The task was to find which of 13 crystals that contain silicon had a volume per atom of 9.3 Å³, within 0.4 Å³. The volume per atom was calculated with r2SCAN+D3(BJ) in the unnamed code for one candidate at a time.

Before the search began, the mean atomic mass of each candidate was known. It is given below.

| candidate | mean atomic mass (u) |
|---|---|
| SiH9C3Cl (P2_1/m) | 7.8 |
| Li6SiSn2F18 (P3) | 24.0 |
| SiS2 (CdI2 type) | 30.7 |
| Si2GeSn3N8 (Cm) | 42.6 |
| HfSiO4 (I4_1/amd) | 45.1 |
| ZrSi3S8 (C2/m) | 36.0 |
| Ca2SiO4 (I4/mmm) | 24.6 |
| ZrSiS4 (P2/m) | 41.3 |
| Sr2SiO4 (I4/mmm) | 38.2 |
| ZrSi3S8 (P-3m1) | 36.0 |
| Li2SiF6 (P321) | 17.3 |
| Zr3SiS8 (P-3m1) | 46.5 |
| ZrSi3S8 (P2/m) | 36.0 |

Since earlier results for crystals that contain silicon mostly paired a higher mean atomic mass with a larger volume per atom, this was used to decide which candidate to try. For the first candidate, Si2GeSn3N8, the volume per atom was 10.9 Å³. This was too high, so a crystal with a lower mean atomic mass was chosen next: ZrSiS4, whose mean atomic mass was 41.3 u. It gave 20.5 Å³. Against the rule of thumb, ZrSiS4 took the result further from the target. The mean atomic mass was clearly not the only thing that counted, and the search went on. To bring the value down, a candidate with a lower mean atomic mass was needed. The choice was Li2SiF6, at 17.3 u, and its result was 9.5 Å³. Since this was close enough to 9.3 Å³, this crystal was the one looked for and the search ended after three runs.